**How the biaxial strain in its plane changes the band gap of Sb2Te2Se (single layer)**

In this example we search for a value of the biaxial strain in its plane. At that value, the band gap of Sb2Te2Se (single layer) should be 1.108 eV, give or take 0.002 eV. We use HSE06@PBE in GPAW 26.7.0 for every run. The crystal structures were relaxed before these calculations. This was done with another method, PBE. Keep in mind that only a few settings are available. They are 0, +0.5, +1 and +2 %.

Let us start with +2 %. The result is 1.026 eV. A result that is too low at the outermost setting leaves only one direction open. The subsequent run therefore used +1 %, for which the value was 1.109 eV. This value lies within the tolerance. The search ends after two runs. Interpolating between our results gives a more precise estimate. The value 1.108 eV would be reached at roughly +1.012 %.